Setting the density of SrMnCO2 (Pmmm) by varying the strain along [100] under uniaxial stress

Calculations with PBEsol in VASP are used to find the strain along [100] under uniaxial stress at which the density of SrMnCO2 (Pmmm) equals 5.44 g/cm³ within 0.01 g/cm³. Only the settings -1, 0, +1 and +2 % are available for calculation, and no values in between can be run.

Starting at 0 %, the result is 5.48 g/cm³. It is known that stretching a crystal usually lowers its density. Because the current value is too high, the next run used +2 % and obtained 5.41 g/cm³. Drawing a straight line through the last two results puts the target near +1.1 %. The run at +1 %, the nearest setting, gives 5.45 g/cm³. That result is within the tolerance, and the search stops after three runs.